Finding the right pressure for a chosen density in Y2TaN3O (Immm)

Calculations with HSE06, run in the unnamed code, are used here to find the pressure that brings the density of Y2TaN3O (Immm) to 7.834 g/cm³ within 0.020 g/cm³. Runs are possible at 0, 5, 10 and 15 GPa, and at no other settings.

Starting at 5 GPa, the calculation gives 7.511 g/cm³. The result so far is too low, and physics points the way: pressure raises the density. Moving accordingly to 15 GPa gives 7.824 g/cm³. With that, the target of 7.834 g/cm³ is met within the tolerance after two runs.